Tuning the mean nearest-neighbour distance of Ga6PN5 (Cm) through the share of Ga replaced by Al

At which share of Ga replaced by Al does the mean nearest-neighbour distance of Ga6PN5 (Cm) reach 1.9382 Å, within 0.0020 Å? We answer this with PBEsol calculations in VASP 6.6.1. We can run calculations at 0, 33.3, 50, 83.3 and 100 %, and at no other settings.

The first run, at 100 %, gives 1.9302 Å. With the first run already at an end of the range and its value too low, there was just one direction left to go. Moving that way to 83.3 % gave 1.9338 Å.

From a linear estimate based on the last two runs, the target lies at about 63 %. Running at 50 %, the nearest available setting, yields 1.9422 Å. The search ends without a setting that meets the tolerance. The target of 1.9382 Å lies between the results for 50 % and 83.3 %, two neighbouring settings, but neither is close enough. The nearer of the two is 50 %, with 1.9422 Å, and a straight line between the two results reaches the target at about 66 %.